### Selecting a crystal by band gap from a set of crystals of space group Pm that contain germanium

In this exercise we search among 9 crystals of space group Pm that contain germanium for one whose band gap is 0.57 eV within 0.05 eV. Each candidate is calculated in turn with optB88-vdW in SIESTA. Before these calculations, the structures were relaxed with PBEsol, a different method. The table below gives the mean atomic mass of each candidate, which is known in advance.

| candidate | mean atomic mass (u) |
|---|---|
| NiPtIr2Ge4 | 116 |
| Si10GeSn | 39 |
| Ge3SnS4 | 58 |
| Co3Pd3Si2Ge | 69 |
| Ge3SnTe4 | 106 |
| Si2GeSn3N8 | 43 |
| Si5Ge | 36 |
| Ni2Pt2Si3Ge | 83 |
| Si2GeN4 | 26 |

For crystals of space group Pm that contain germanium, earlier results indicate that mean atomic mass and band gap mostly run against each other. A higher mean atomic mass tends to mean a smaller value of band gap, and we let this steer the search.

Beginning with Si10GeSn, we find 0.26 eV. We are below the target and therefore move to a lower mean atomic mass. For Si5Ge, at 36 u, we find 0.54 eV. With this result the search ends, since the crystal matches the target of 0.57 eV.